The question here is which biaxial strain in the (0001) plane brings the mean nearest-neighbour distance of TiSnS4 (P-3m1) to 2.4851 Å within 0.0010 Å, and we address it with LDA in CP2K. Only the settings -1.6, -0.8, 0, +0.8 and +1.6 % were available for the calculations, and any answer must be drawn from them.

The search opens with a run at −0.8 %, which gives 2.4628 Å. The value so far was too low. Because stretching a crystal usually moves its atoms apart, the next run used 0 %, which gave 2.4700 Å. A straight line through the last two runs reaches the target at about +1.68 %. The nearest available setting is +1.6 %, which gives 2.4846 Å. That is close enough to the target of 2.4851 Å, and the search is complete after three runs.

Each run described in this section appears in the table below, arranged in the order in which it was made.

```
strain (%)  mean nearest-neighbour distance (Å)
−0.8                                     2.4628
0                                        2.4700
1.6                                      2.4846
```